Here we search for the pressure that gives Ga3AsP2 (P3m1) a density of 4.883 g/cm³, within 0.020 g/cm³. Each run is a calculation with PBEsol in VASP. We can only run the calculations at the following settings: 0, 2, 4, 6 and 8 GPa. Values in between are not available.

At 0 GPa, the first calculation gives 4.580 g/cm³. So far the value is too low. Here some physics helps: pressure raises the density. Following that, we try 2 GPa and get 4.690 g/cm³. A straight line through the last two runs reaches the target at about 5.5 GPa. The nearest setting available is 6 GPa, and it gives 4.888 g/cm³. This result is within the tolerance, and we are done after three runs.